Finding the biaxial strain in its plane that gives GeTe (single layer) the wanted ionisation energy

Let's find which biaxial strain in its plane brings the ionisation energy of GeTe (single layer) to 4.286 eV, within 0.040 eV. The calculations use PBEsol in VASP 6.6.1. We can only run the calculation at a fixed set of settings, namely -3, -1.5, 0, +1.5 and +3 %.

At 0 %, the first calculation comes out at 4.085 eV. We're below the target, and from one run we can't see which way to go. The next run, at -1.5 %, gives 3.864 eV. A linear estimate from the last two points puts the target near +1.4 %. So we go to +1.5 %, the closest available setting, and get 4.300 eV. Since this is within the tolerance of the target value, there is no need for another run.